Choice of pressure for a target lattice parameter b in HfTiIr2Si4 (Pm)

We look for the pressure at which HfTiIr2Si4 (Pm) has a lattice parameter b of 3.8159 Å, within 0.0020 Å. The runs use PBEsol in VASP. Runs can be carried out at 0, 1.5, 3, 4.5 and 6 GPa and at no other setting.

The first run, at 6 GPa, gives 3.8111 Å.

The value so far is too low. Since pressure usually shortens the lattice parameters, the next run uses 4.5 GPa. It gives 3.8234 Å. Result: no setting is within the tolerance. The target 3.8159 Å is bracketed by the neighbours 4.5 GPa and 6 GPa, but both miss it. Closest: 6 GPa, with 3.8111 Å. Linear estimate for the target: about 5.4 GPa.